## Finding a crystal with a given ionisation energy among films with (100) faces

The task is to find, among 9 films with (100) faces, one whose ionisation energy equals 8.875 eV within 0.080 eV. Calculations with LDA in VASP 6.6.1 are done one candidate at a time. Each candidate's band gap is available from earlier calculations. These values appear in the table that follows.

```
candidate        crystal structure    film  band gap (eV)
MgGeN2(100)                 Pna2_1  10.9 Å           1.41
Al2InSb2As(100)              I-4m2   8.6 Å           0.56
ZrSi3O8(100)                  Cmmm   8.9 Å           1.92
Al2InAs3(100)                I-4m2   4.1 Å           1.55
RbGaF4(100)                  I-4m2  14.8 Å           4.62
GaAlP2(100)                  P-4m2  17.3 Å           0.93
CeO2(100)                 I4_1/amd   6.4 Å           1.64
Ga2InAs3(100)                 Imm2   8.1 Å           0.91
AlGaO3(100)                   C2/m  11.5 Å           3.25
```

For films with (100) faces, earlier results indicate that the band gap and the ionisation energy tend to rise together. This informs which candidate to try.

The first candidate is MgGeN2(100). Its ionisation energy comes out as 5.097 eV. This is too low. The next candidate should have a larger band gap. We take RbGaF4(100), with a band gap of 4.62 eV. It gives 8.850 eV. The result matches the target of 8.875 eV. This crystal is the one sought.